At which biaxial strain in the (100) plane does the mean nearest-neighbour distance of SiO2 (rutile) reach 1.7364 Å, within 0.0010 Å? We answer this with calculations using non-SCC DFTB in DFTB+ 25.1. The available settings are -2, -1, 0, +1 and +2 %. Values between them cannot be run.

The first run, at 0 %, gives 1.7543 Å.

The next run uses −1 % and gives 1.7452 Å. This choice follows from two facts: the value so far is too high, and stretching a crystal usually moves its atoms apart.

A linear estimate from the last two runs puts the target near −2.0 %. We use the closest available setting, −2 %. It gives 1.7366 Å.

This is within the tolerance, so the search ends.